This section looks for a longitudinal speed of sound of 6.91 km/s, within 0.20 km/s, among 11 crystals of four elements. We compute the longitudinal speed of sound of each candidate separately, with PBEsol in VASP.

The volume per atom of each candidate is known from earlier calculations. The values are listed below.

```
candidate   structure  volume per atom (Å³)
Zn5TeSe2S2       Imm2                 22.07
In4GeSb2Te      I-42m                 33.48
MgV2ZnO6         Amm2                 13.88
Sr2HfPbO6       Fm-3m                 14.37
Al2Au2SeS3         C2                 20.84
SrGaSiH          P3m1                 18.08
HfTi2C2N         I4mm                 10.56
Sr2SiCN4         C2/m                 17.68
Sc2AlGaN4         R3m                 10.04
Al4SbAsP2        Pmm2                 23.05
HfTiAsC        P4/mmm                 15.02
```

Earlier results for crystals of four elements show that those with a larger volume per atom mostly have a lower longitudinal speed of sound. This guides the choice of candidate.

We start with SrGaSiH. The calculated longitudinal speed of sound is 5.20 km/s. Too low. The next candidate should have a smaller volume per atom. Sc2AlGaN4, at 10.04 Å³, gives 9.08 km/s. A linear estimate from the last two results points to a volume per atom near 14.54 Å³. The closest remaining candidate is Sr2HfPbO6 (14.37 Å³). Its result is 5.74 km/s. From the last two results, a linear estimate gives a volume per atom of about 12.85 Å³. Among the remaining crystals, MgV2ZnO6 is nearest, at 13.88 Å³. The calculation gives 6.95 km/s. This is the crystal that was sought.